Among 13 crystals of space group Immm, I look for a density of 8.487 g/cm³ within 0.300 g/cm³. Each candidate is calculated in turn with PBEsol in VASP 6.6.1. I use the known mean atomic mass of the candidates, given below, to guide the search.

| candidate | mean atomic mass (u) |
|---|---|
| AlW2N3 | 72.78 |
| Nb2PtSi2 | 87.41 |
| Y3AsP2 | 67.26 |
| NbMoB4 | 38.68 |
| Ge5Se3S2 | 66.42 |
| HfMo2N3 | 68.74 |
| NaLi2F3 | 15.64 |
| Fe3Ni2 | 56.98 |
| Sc2ZrN3 | 37.19 |
| Ni2RuSi6 | 43.00 |
| CrGe2Se2S | 64.54 |
| SiGeSn6O16 | 44.54 |
| Na9SbP2 | 32.55 |

For crystals of space group Immm, earlier results indicate that the density is mostly higher where the mean atomic mass is higher. This guides my choice.

Nb2PtSi2 is calculated first and gives 9.625 g/cm³. With the result above the target, I move to AlW2N3, whose mean atomic mass of 72.78 u is lower. The calculation gives 12.821 g/cm³. Contrary to the rule of thumb, AlW2N3 lies further from the target, which shows that the mean atomic mass alone does not decide the outcome. With the result above the target, I move to SiGeSn6O16, whose mean atomic mass of 44.54 u is lower. The calculation gives 6.572 g/cm³. The last two results, joined by a straight line, place the target at a mean atomic mass of roughly 53.19 u. I take Fe3Ni2, whose mean atomic mass of 56.98 u is closest, and obtain 8.666 g/cm³. This crystal is the one sought, as its value is close enough to 8.487 g/cm³ to meet the tolerance.